I have 14 crystals of space group Pm-3m to choose from, and I want one with a bulk modulus of 84.8 GPa within 9.0 GPa. I compute the bulk modulus for one candidate at a time, with LDA in CP2K.

Before choosing, I collected the volume per atom of each candidate from earlier calculations, as shown in the following table.

<table>
<tr><th>candidate</th><th>volume per atom (Å³)</th></tr>
<tr><td>Bi</td><td>32.788</td></tr>
<tr><td>Cr3InN</td><td>11.332</td></tr>
<tr><td>In4Se3S</td><td>23.356</td></tr>
<tr><td>Sc3SnB</td><td>18.844</td></tr>
<tr><td>Al4Sb3As</td><td>21.492</td></tr>
<tr><td>ScAl3N4</td><td>8.932</td></tr>
<tr><td>Sn3PbSe4</td><td>25.909</td></tr>
<tr><td>Ge</td><td>18.460</td></tr>
<tr><td>Te</td><td>31.401</td></tr>
<tr><td>Ca4Te3Se</td><td>28.907</td></tr>
<tr><td>Cr3GaN</td><td>10.519</td></tr>
<tr><td>Ca3AsCl3</td><td>25.476</td></tr>
<tr><td>Si</td><td>15.581</td></tr>
<tr><td>Cr3AlN</td><td>10.533</td></tr>
</table>

To choose the next candidate, I relied on earlier results for crystals of space group Pm-3m: in these, a larger volume per atom mostly comes with a lower bulk modulus. First I calculated Si, and the bulk modulus is 109.0 GPa. Since the result is too high, I moved to Sc3SnB, whose volume per atom is larger at 18.844 Å³. The result is 93.3 GPa. This is the crystal I was looking for, so the search ends after two runs.